Selection from crystals of four elements by mean nearest-neighbour distance

The task is to find, among 11 crystals of four elements, a crystal with a mean nearest-neighbour distance of 2.16 Å, within 0.03 Å. Candidates are calculated one at a time with rev-vdW-DF2 in VASP. The table below gives the known mean atomic mass of each candidate.

\begin{tabular}{lrr}
\hline
candidate & structure & mean atomic mass (u) \\
\hline
PtWSnS6 & P3m1 & 76.7 \\
TaPb2SbO6 & Pmm2 & 81.3 \\
InB2PN2 & P3m1 & 32.6 \\
AlAgSb2S5 & P3m1 & 59.9 \\
WMoP2I2 & Pmc2\_1 & 99.3 \\
CdSiAsCl & P3m1 & 62.7 \\
GaSbTeSe2 & R3m & 95.4 \\
NbFeSe2O2 & P2/m & 56.4 \\
Al4B4SbN7 & Pmm2 & 23.2 \\
TaSi5Ge3C3 & P3m1 & 47.9 \\
MgZn2SnO4 & Cm & 42.2 \\
\hline
\end{tabular}

In earlier results for crystals of four elements, the mean nearest-neighbour distance is mostly larger when the mean atomic mass is higher. This relation is used to select the next candidate.

Candidate 1 is GaSbTeSe2, and the result is 2.80 Å.

Too high. Moving to a lower mean atomic mass, the next candidate is TaSi5Ge3C3 (47.9 u), with a result of 2.16 Å.

The search ends here, since this crystal meets the target within the tolerance.